Which of 10 crystals that contain chlorine has an effective electron mass of 0.42 mₑ, within 0.01 mₑ? Candidates are calculated one by one with PBE+D3(BJ) in VASP 6.6.1. Before this step, each structure was relaxed with PBEsol. Earlier calculations supply minimum direct gap for all candidates, listed below.

```
candidate     structure  minimum direct gap (eV)
Ag5BrCl4         I4/mmm                      2.3
CsRbPb2Cl6       P4/mmm                      1.9
Cu2ICl             P3m1                      0.6
Mg2BrCl3          P-6m2                      2.9
Na5BrCl4         I4/mmm                      4.8
K6ICl5             Cmmm                      4.6
Li5BrCl4         I4/mmm                      6.1
Na3Ag2Cl5          Immm                      2.1
Cs2Pb2Br3Cl3      P-4m2                      1.7
CsRbCl2          P4/mmm                      4.9
```

Among crystals that contain chlorine, earlier results link a larger minimum direct gap to a larger effective electron mass in most cases. The search uses this to pick the next candidate.

Run 1, Ag5BrCl4: 0.25 mₑ.

The result is below target, so Li5BrCl4, with a larger minimum direct gap of 6.1 eV, is next. It gives 0.45 mₑ.

Linear estimate: minimum direct gap near 5.5 eV. CsRbCl2, at 4.9 eV, is nearest among those left and gives 0.42 mₑ.

Match found after three runs: this is the crystal that was sought.